The aim is to identify, among 13 crystals that contain tungsten, one with a Debye temperature of 420.61 K (within 10.00 K), calculating candidates one after another with PBEsol in the unnamed plane-wave code. The table that follows gives the mean atomic mass of each candidate, known in advance.

```json
[
  {"candidate": "WGeC2 (P3m1)", "mean atomic mass (u)": 70},
  {"candidate": "Cu2PtW (P4/mmm)", "mean atomic mass (u)": 127},
  {"candidate": "CoNiW2 (Pmmm)", "mean atomic mass (u)": 121},
  {"candidate": "Re2W3 (R-3m)", "mean atomic mass (u)": 185},
  {"candidate": "TiW2CN2 (Cm)", "mean atomic mass (u)": 76},
  {"candidate": "TiAl6W (P4/mmm)", "mean atomic mass (u)": 49},
  {"candidate": "CoNi2W2Si4 (P3m1)", "mean atomic mass (u)": 73},
  {"candidate": "VWO4 (I-4m2)", "mean atomic mass (u)": 50},
  {"candidate": "TaW2CN2 (Cm)", "mean atomic mass (u)": 98},
  {"candidate": "TiVWSi6 (P2)", "mean atomic mass (u)": 50},
  {"candidate": "HfWCN (P3m1)", "mean atomic mass (u)": 97},
  {"candidate": "Ru2WMo (P4/mmm)", "mean atomic mass (u)": 120},
  {"candidate": "TaWMo2 (F-43m)", "mean atomic mass (u)": 139}
]
```

Since, for crystals that contain tungsten, a higher mean atomic mass has mostly been found together with a lower Debye temperature, this trend served as a guide for the choice.

To begin, VWO4 is taken, giving a Debye temperature of 596.31 K. The value lies above the target. The search therefore moves to TaW2CN2, whose mean atomic mass of 98 u is higher, and obtains 606.76 K. Contrary to the rule of thumb, the value for TaW2CN2 lies further from the target, which indicates that the mean atomic mass alone does not decide the outcome. As the value is above the target, TaWMo2 is chosen next for its higher mean atomic mass of 139 u, and it gives 380.82 K. Next, Cu2PtW is chosen, since its mean atomic mass of 127 u lies nearest to 132 u, where a straight line through the last two results meets the target. It gives 215.64 K. This step, to Cu2PtW, took the result away from the target despite the rule of thumb, and the mean atomic mass is therefore not all that matters. Since the value falls short, a candidate with a lower mean atomic mass comes next. That is Ru2WMo (120 u), which gives 421.08 K. This crystal is therefore the one sought, and the search ends here.